Which of 12 films with (11-20) faces has an electron affinity of 2.1 eV, within 0.1 eV? We calculate the electron affinity with r2SCAN in the unnamed plane-wave code, one candidate at a time. From earlier calculations, the candidates have the following values of band gap.

| candidate | crystal structure | film | band gap (eV) |
|---|---|---|---|
| InCdSbS(11-20) | R3m | 6.6 Å | 1.45 |
| KBrO3(11-20) | R3m | 8.9 Å | 4.73 |
| MgZnSeS(11-20) | P3m1 | 10.1 Å | 3.08 |
| Mg2ZnCdO4(11-20) | P3m1 | 6.6 Å | 2.19 |
| Li2NbBiO6(11-20) | R-3 | 5.3 Å | 1.70 |
| Sr2ScBiO6(11-20) | R-3 | 5.8 Å | 1.83 |
| NaLiCl2(11-20) | R-3m | 5.6 Å | 5.13 |
| AlGaAsN(11-20) | P3m1 | 7.2 Å | 0.87 |
| SiGe(11-20) | P3m1 | 4.0 Å, H-capped | 2.41 |
| AlGaPN(11-20) | R3m | 10.3 Å | 0.43 |
| InGaZnO4(11-20) | R3m | 6.7 Å | 2.11 |
| Al2O3(11-20) | R3m | 4.5 Å | 3.62 |

For films with (11-20) faces, a larger band gap has mostly gone together with a smaller electron affinity in earlier results, and this helps us decide which candidate to try.

1. The search starts with AlGaPN(11-20), which gives 4.2 eV.
2. Too high. The next choice is MgZnSeS(11-20), with a larger band gap of 3.08 eV, and it yields 3.2 eV.
3. Since the result is above the target, we look for a larger band gap. NaLiCl2(11-20), at 5.13 eV, gives 1.4 eV.
4. Drawing a straight line through the previous two points, the target should be near a band gap of 4.33 eV. The nearest remaining candidate is KBrO3(11-20), at 4.73 eV, which gives 2.1 eV.

KBrO3(11-20) meets the target with 2.1 eV, after four runs.